The task is to find, among 13 crystals with the wurtzite structure, one with an elastic constant C33 of 151.7 GPa to within 6.0 GPa. Candidates are calculated one by one with r2SCAN in the unnamed plane-wave code.

The following table gives, for each candidate, the volume per atom as found in earlier calculations.

| candidate | volume per atom (Å³) |
|---|---|
| AlP | 20.6 |
| InAs | 28.5 |
| InSb | 35.2 |
| AlAs | 22.9 |
| CdS | 25.4 |
| SiGe | 21.3 |
| LaN | 21.9 |
| MgO | 11.8 |
| InP | 25.8 |
| TaN | 12.9 |
| InN | 15.6 |
| ZnS | 19.6 |
| CdSe | 28.9 |

Earlier results for crystals with the wurtzite structure show that those with a larger volume per atom mostly have a lower elastic constant C33. This guides the choice of candidate.

For TaN, the first candidate, the elastic constant C33 comes out at 549.1 GPa. The result exceeds the target. The next candidate is therefore InSb, whose volume per atom is larger at 35.2 Å³, and it yields 86.6 GPa. With the result below the target, InAs follows, having a volume per atom of 28.5 Å³, which is smaller. Its result is 112.9 GPa. A straight line through the last two results puts the target at a volume per atom of about 18.6 Å³. Of the candidates left, ZnS comes nearest (19.6 Å³), and it gives 151.9 GPa. The target is met by ZnS, at 151.9 GPa, after four runs.